## Notes on share of Ni replaced by Ag and the target density of states near the Fermi level of MgNiSb (half-Heusler)

The density of states near the Fermi level of MgNiSb (half-Heusler) should come to 0.236 states/eV per atom (tolerance 0.020 states/eV per atom). The share of Ni replaced by Ag is varied, and each setting is calculated with PBEsol in VASP 6.6.1. We can set up runs at 0, 50, 75 and 100 % and at no other setting.

First run at 0 %: 0.504 states/eV per atom. With the first run at the end of the range and the result too high, the search can only go one way. 75 % comes next and gives 0.239 states/eV per atom. Target reached, and the search ends after two runs.